### Search over biaxial strain in the (001) plane for a set density in TiTaCo3Ru3 (P4mm)

Aim: find the biaxial strain in the (001) plane at which TiTaCo3Ru3 (P4mm) has a density of 11.33 g/cm³, within 0.01 g/cm³. The runs use PET-OMat-S in UPET. Runs can only be done at -3, -2, -1 and 0 %. Nothing in between is available.

At 0 % the calculation returns 11.15 g/cm³. Because stretching a crystal usually lowers its density, and the current value is too low, -1 % is the setting to try next. It gives 11.24 g/cm³. A straight line through the last two runs reaches the target at about -2.0 %. The nearest setting available is -2 %, which gives 11.33 g/cm³. This meets the target of 11.33 g/cm³ to within the tolerance, and the search ends.